**Selecting a crystal with a target longitudinal speed of sound from crystals of space group R3c that contain oxygen**

To identify a crystal with a longitudinal speed of sound of 6.176 km/s (tolerance 0.100 km/s) among 13 crystals of space group R3c that contain oxygen, SevenNet-l3i5 calculations were run in SevenNet for one candidate at a time.

The following table gives the mean atomic mass of each candidate, which was available beforehand.

```
candidate  mean atomic mass (u)
YGaO3                        41
ZnSiO3                       28
NiSnO3                       45
ScAlO3                       24
InFeO3                       44
HfZnO3                       58
ScInO3                       42
AlGaO3                       29
ZrZnO3                       41
HfMnO3                       56
CoNiO3                       33
RuBiO3                       72
YTiO3                        37
```

Earlier results for crystals of space group R3c that contain oxygen had shown a tendency for those with a higher mean atomic mass to have a lower longitudinal speed of sound, and the search made use of this.

1. Starting with ZrZnO3, we obtained 6.325 km/s.
2. As the last result was too high, the search moved to a higher mean atomic mass and took ScInO3 (42 u), giving 6.706 km/s.
3. For ScInO3, the value moved away from the target in spite of the rule of thumb. Other factors besides the mean atomic mass evidently played a role, and further candidates were calculated. The next candidate, NiSnO3, was chosen for its higher mean atomic mass of 45 u, because the previous value was too high. It gave 6.191 km/s.

This matched the target of 6.176 km/s within the tolerance, so this crystal was the one being looked for.